The volume per atom of BeO (wurtzite) as a function of the biaxial strain in the (0001) plane

A search was made for the biaxial strain in the (0001) plane at which the volume per atom of BeO (wurtzite) equals 6.98 Å³ to within 0.02 Å³, using PBE as implemented in Quantum ESPRESSO 7.5. Calculations are available only at 0, +1.2, +2.4 and +3.6 %, so the search is confined to these settings.

At +1.2 %, the initial run yields 7.11 Å³. Because stretching a crystal usually gives it more volume, a result that is too high points to the side of the range where 0 % lies, and the run at that setting gave 6.97 Å³. This is close enough to the target of 6.98 Å³, and the search ended after two runs.